**Searching among single layers for a target electron affinity**

Which of 13 single layers has an electron affinity of 4.285 eV, to within 0.100 eV? We calculate the electron affinity with PBEsol in SIESTA 5.4.2, one candidate at a time.

For reference, the table below lists the band gap of every candidate, taken from earlier calculations.

\begin{tabular}{lr}
\hline
candidate & band gap (eV) \\
\hline
LiAlI4 & 1.53 \\
PdS2 & 1.28 \\
Al4Te2SeS & 1.73 \\
PdSe2 & 1.42 \\
Mg4I5Br3 & 3.72 \\
AlClO & 5.97 \\
ZrHf2S6 & 1.02 \\
BiSb3Se2S4 & 0.75 \\
GeO & 2.08 \\
PbO & 2.54 \\
SnPbI2Br2 & 2.07 \\
CdPO3 & 1.63 \\
Hf2SnS6 & 0.93 \\
\hline
\end{tabular}

In earlier results for single layers, candidates with a larger band gap have mostly had a smaller electron affinity, which points the search in a useful direction.

The search begins with ZrHf2S6, which gives 5.234 eV.

To bring the value down, we pick SnPbI2Br2, whose band gap of 2.07 eV is larger. This yields 4.137 eV.

The value is below the target, so we turn to a crystal with a smaller band gap. For Al4Te2SeS, at 1.73 eV, the result is 3.722 eV.

This is a step in the wrong direction: Al4Te2SeS departs from the target despite the rule of thumb. So the band gap does not decide everything, and we carry on. To bring the value up, we pick PdS2, whose band gap of 1.28 eV is smaller. This yields 4.318 eV.

That matches 4.285 eV within the tolerance, so this crystal is the one sought, found after four runs.